With PET-OMAD-S in UPET, the maximum zone-centre phonon frequency without LO shift of 8 crystals of three elements is calculated in turn to find one within 20 cm⁻¹ of 680 cm⁻¹.

Each candidate comes with a known mean atomic mass, listed below.

```
candidate	structure	mean atomic mass (u)
LuTlS2	R-3m	110.9
Al2In3As5	Imm2	77.3
LaAuO2	R-3m	92.0
TiMoN	Pmn2_1	52.6
ScB3N4	P-43m	16.7
KTlO2	R-3m	68.9
VRuN	P4/nmm	55.3
AlCu2Ag2	I4mm	74.0
```

Among crystals of three elements, a higher mean atomic mass mostly goes with lower values of maximum zone-centre phonon frequency without LO shift, according to earlier results. The search uses this.

First comes VRuN, which gives 598 cm⁻¹. That is too low, so a crystal with a lower mean atomic mass comes next: TiMoN, with 52.6 u. It gives 600 cm⁻¹. The value is too low, so ScB3N4 is tried next for its lower mean atomic mass of 16.7 u. It gives 1004 cm⁻¹. Of all three runs, the one closest to the goal was that of TiMoN, at 600 cm⁻¹. By the results so far and the guiding rule, the crystal sought should have a mean atomic mass between 16.7 u and 52.6 u, yet no candidate still untried lies there, and the search ends.